Which pressure gives HfV2SiC4 (P3m1) the right mean nearest-neighbour distance

At which pressure does HfV2SiC4 (P3m1) reach a mean nearest-neighbour distance of 1.9250 Å, within 0.0020 Å? We answer that by running PET-OMAD-S calculations in UPET. The runs are limited to 0, 4, 8 and 16 GPa, with nothing in between.

Our first run is at 0 GPa, and it comes out at 1.9445 Å.

We know that pressure usually brings the atoms closer together. With the current value too high, the sensible next step is 8 GPa, and that gives 1.9245 Å. That lands inside the tolerance around the target of 1.9250 Å, so we stop.